## Finding the biaxial strain in the (100) plane that gives ZrO2 (P4_2/mnm) a chosen minimum direct gap

The aim here is a minimum direct gap of 3.599 eV for ZrO2 (P4_2/mnm), to within 0.009 eV, by adjusting the biaxial strain in the (100) plane. Each trial is a calculation with PBE in VASP. The calculations can only be carried out at a fixed set of settings, namely -2.4, -1.2, 0, +1.2 and +2.4 %.

A first calculation at 0 % yields 3.565 eV. That is too low, and a single run does not show which way to move, so a second run is made at +1.2 %. It gives 3.525 eV.

Following a straight line through the latest two runs leads to roughly -1.0 %. At -1.2 %, the closest setting, the value is 3.605 eV. With this, the target of 3.599 eV is met within the tolerance, and no further runs are needed.